**Finding a crystal with the wanted minimum direct gap among crystals of three elements**

We have 13 crystals of three elements and want the one whose minimum direct gap is 3.29 eV, give or take 0.20 eV. Using RPBE in SIESTA, we compute the minimum direct gap candidate by candidate. The structures used here had already been relaxed with LDA. The mean atomic mass is already known for every candidate, as listed below.

\begin{tabular}{lr}
\hline
candidate & mean atomic mass (u) \\
\hline
MgSiO3 (C2/m) & 20.1 \\
NaNbO3 (Pna2\_1) & 32.8 \\
ZrSi5N8 (I-4) & 24.6 \\
Si5GeN8 (Pm) & 23.2 \\
IrSbS (Pmn2\_1) & 115.3 \\
Si2CO6 (C222) & 18.2 \\
Pb3TeSe2 (C2/m) & 151.2 \\
HfSi5N8 (I-4) & 30.8 \\
AlGaO3 (C2/m) & 28.9 \\
Ba2SnO4 (I4/mmm) & 65.3 \\
NaNbO3 (cubic perovskite) & 32.8 \\
HfSi2O6 (C222) & 36.7 \\
TiSi5N8 (I-4) & 21.5 \\
\hline
\end{tabular}

For crystals of three elements, earlier results suggest a simple rule: a higher mean atomic mass mostly means a smaller minimum direct gap. We follow it here. First up is HfSi2O6, with a minimum direct gap of 5.61 eV. Since the result is above the target, we pick IrSbS, with a higher mean atomic mass of 115.3 u. Result: 1.04 eV. A linear estimate from the last two results points to a mean atomic mass of roughly 76.6 u. The closest remaining candidate is Ba2SnO4, at 65.3 u, which gives 3.43 eV. So this is the crystal we wanted, and the search ends here.